Finding the biaxial strain in the (001) plane that gives Ta3Mo (P4/mmm) the wanted volume per atom

For Ta3Mo (P4/mmm), we search for the biaxial strain in the (001) plane that gives a volume per atom of 16.932 Å³ within 0.020 Å³, calculating each setting with PET-OMAD-S in UPET 0.3.1. Keep in mind that calculations are available only at -2.25, -1.5, -0.75 and 0 %, so the answer has to be one of these settings.

A first run at 0 % gives 16.961 Å³. So far the result is too high. Recall that stretching a crystal usually gives it more volume. Following that, we try −0.75 % next and obtain 16.881 Å³. No setting meets the tolerance. The target of 16.932 Å³ lies between the results for −0.75 % and 0 %, which are neighbouring settings, but neither result is close enough. The closer of the two is 0 %, with 16.961 Å³. A straight line between the two results reaches 16.932 Å³ at about −0.27 %.